### Search among crystals of space group C2/m for a wanted band gap

This search went through 11 crystals of space group C2/m to find one with a band gap of 1.77 eV, within 0.10 eV, with the band gap obtained for each candidate in turn from r2SCAN calculations in VASP 6.6.1. Structural relaxation had been carried out earlier with PBE, and the relaxed structures were used as given.

The mean atomic mass of each candidate was already known and is listed below.

| candidate | mean atomic mass (u) |
|---|---|
| Li3V2SbO6 | 28 |
| Co3Ru | 69 |
| Ag2SnPbS4 | 84 |
| Pt4SiGe | 147 |
| KAu3S2 | 116 |
| InCdS2Br | 74 |
| ZrTiZn2O6 | 37 |
| Mg2ZnO3 | 27 |
| NaAuO2 | 63 |
| Mg6ZnCdO8 | 28 |
| TiNi4W | 78 |

Earlier results for crystals of space group C2/m showed that those with a higher mean atomic mass mostly had a smaller band gap, and this guided the choice of candidates. Mg6ZnCdO8 was taken first, and its band gap came out at 3.21 eV. With the result too high, we chose Co3Ru, whose mean atomic mass of 69 u was higher. Its calculation gave 0.00 eV. A straight line through the last two results put the target at a mean atomic mass of about 46 u. Of the candidates left, ZrTiZn2O6 came nearest, at 37 u, and it gave 2.63 eV. The result was above the target, and we moved to a higher mean atomic mass with NaAuO2 (63 u), which gave 1.48 eV. At this point the search was ended. The results gathered over four runs and the rule behind the search indicated a mean atomic mass between 37 u and 63 u for the wanted crystal, but no candidate that had not yet been tried lay there. The closest value recorded was 1.48 eV, found for NaAuO2.